For TiVP2 (Imm2), the biaxial strain in the (010) plane is sought at which the density equals 4.734 g/cm³ within a tolerance of 0.006 g/cm³. The calculations are done with LDA in SIESTA. Calculations can be carried out only at the following settings: 0, +0.8, +1.6 and +2.4 %.

The search begins at 0 %, where the result is 4.848 g/cm³.
It is known that stretching a crystal usually lowers its density. As the value so far is too high, the next setting lies on the side this indicates, and the run at +1.6 % gives 4.772 g/cm³.
A linear estimate from the last two results places the target at about +2.40 %. The closest setting available, +2.4 %, gives 4.734 g/cm³.
This lies within the tolerance of the target value, and no further runs are needed.